The task is to find the biaxial strain in the (001) plane at which the density of MnFe4Co2 (Fmm2) reaches 8.18 g/cm³, within 0.01 g/cm³. This is determined by calculations with MEAM in LAMMPS 22 Jul 2025. Runs are limited to -0.8, 0, +0.8 and +1.6 %.

The search starts at 0 %, with a result of 8.09 g/cm³.

The last value is too low. Because stretching a crystal usually lowers its density, the search moves to -0.8 %. The result there is 8.17 g/cm³.

This meets the target of 8.18 g/cm³ within the tolerance, and the search stops here.